**The shear modulus of crystals of space group P3m1 that contain carbon and a search for a target value**

This part looks for a crystal among 13 crystals of space group P3m1 that contain carbon whose shear modulus is 121.3 GPa, with a tolerance of 5.0 GPa. Candidates are calculated one after the other with PBE, using CP2K.

For each candidate, the volume per atom has been calculated before, and the values are given in the table below.

```
candidate  volume per atom (Å³)
SiSnC2                     13.5
GeSn2C                     23.1
HfSiC2                     13.1
WMoSiC                     12.6
Ge3C                       17.8
Si2Ge2PbC                  21.2
Ge2PbC3                    14.6
GePb2C                     26.5
Ge7C                       21.1
WSiC2                      11.7
Si4GeC                     17.5
Sn2PbC3                    17.7
NbCrCN                      9.8
```

Among crystals of space group P3m1 that contain carbon, the shear modulus has mostly been found to decrease as the volume per atom becomes larger in earlier results, so this helped decide which candidate to try next.

The search starts with GePb2C, which gives 19.5 GPa.

Since the result is below the target, a crystal with a smaller volume per atom is chosen next. This is Si4GeC, whose volume per atom is 17.5 Å³, and it gives 68.1 GPa.

The value is too low. The next choice is therefore WMoSiC, which has a smaller volume per atom of 12.6 Å³, and its result is 159.4 GPa.

The last two results give a straight line. The target lies at a volume per atom of about 14.6 Å³. Of the candidates left, Ge2PbC3 is closest (14.6 Å³). It gives 100.2 GPa.

A straight line through the two latest results points to a volume per atom near 13.9 Å³. The remaining candidate closest to this is SiSnC2 (13.5 Å³). The calculation yields 118.0 GPa.

Since this lies within the tolerance, this crystal is the one being searched for.